Searching point defects in crystals that contain platinum for a given change in volume per atom

Out of 10 point defects in crystals that contain platinum, which one has a change in volume per atom of 4.3 %, within 0.3 %? We calculate change in volume per atom one candidate at a time with r2SCAN+rVV10 in VASP.

For each candidate, the distance to the site's neighbours is already known from earlier calculations, as shown in the table.

```
candidate   crystal structure                      defect  mean distance to neighbours (Å)
Pt3TeSe5                 P3m1                       20% P                           2.4170
GdPt2Sn              P6_3/mmc                    12.5% Al                           2.6269
PtSeS                    P3m1                       25% N                           2.2339
PtS2                CdI2 type                    8.33% Sb                           2.6115
PtSnSe4                 P-3m1  Ga-doped, cell of 24 atoms                           2.6165
HfPtSe4                 P-3m1                      25% Sb                           2.6320
Ni3PtSi4               Pmc2_1                    12.5% Sn                           2.6401
HfPtSnSe6                P3m1  Bi-doped, cell of 36 atoms                           2.8241
HfPt2SnSe8               P2/m  Fe-doped, cell of 24 atoms                           2.5104
VPtS4                   P-3m1  Fe-doped, cell of 24 atoms                           2.2814
```

So to pick the next candidate, we lean on what earlier results show for point defects in crystals that contain platinum: those with a larger distance to the site's neighbours mostly have a larger change in volume per atom.

Starting with GdPt2Sn with 12.5% Al, the result is −0.9 %.

This is too low. A crystal with a larger distance to the site's neighbours is next. This is Ni3PtSi4 with 12.5% Sn, with a distance to the site's neighbours of 2.6401 Å. It gives 4.5 %.

This one meets the target of 4.3 % within the tolerance, which makes it the crystal we were after.